Calculations with LDA (VWN) in FLEUR search 8 crystals that contain zinc for a band gap of 0.88 eV, within 0.07 eV. One candidate is calculated at a time. The geometries come from an earlier relaxation with PBE.

The mean atomic mass of each candidate is already known. It is listed below.

```
candidate         mean atomic mass (u)
MgZnO2 (Cmmm)                       30
ZnPbS2 (P3m1)                       84
Mg2ZnO3 (P-3m1)                     27
Ba2ZnBiSb (Ima2)                   134
ZnCdTe2 (P-4m2)                    108
MgZn5S6 (P3m1)                      45
Mn2ZnAg (P4/mmm)                    71
ZnSe (wurtzite)                     72
```

For crystals that contain zinc, earlier results link a higher mean atomic mass with a smaller band gap in most cases. The choice of the next candidate followed this rule.

1. First, ZnCdTe2 is tried. It gives a band gap of 0.48 eV.
2. The value is too low. The search moves to a lower mean atomic mass. ZnPbS2, with 84 u, gives 0.79 eV.
3. From the last two results, a linear estimate gives a mean atomic mass of about 77 u. The next candidate is ZnSe, with 72 u. It gives 0.92 eV.

This crystal is the one sought. The search needed three runs in total.